Among 10 crystals of space group Pm-3m, one with a band gap of 6.3 eV within 0.2 eV is searched for. Each candidate is calculated in turn with r2SCAN using GPAW 26.7.0. Structures relaxed beforehand with PBEsol were used.

Known values of the mean atomic mass for all candidates are as follows.

```
candidate,mean atomic mass (u)
CdNi3C,60.10
Ca3ZnO4,31.20
K4HCl3,32.97
MgNi3C,42.48
Sn4Se3S,92.98
KNa3F4,23.01
Y3AlC,61.14
Sr3ZnO4,49.03
Ge4Te3Se,94.04
Mg3ZnO4,25.29
```

The choice is guided by a trend seen in earlier results for crystals of space group Pm-3m: as the mean atomic mass rises, the band gap mostly falls.

A band gap of 0.0 eV is obtained for CdNi3C, the first candidate.

Since the value is too low, KNa3F4 is calculated next for its lower mean atomic mass of 23.01 u. The result is 6.4 eV.

The search among the crystals ends here, since this one fulfils the condition.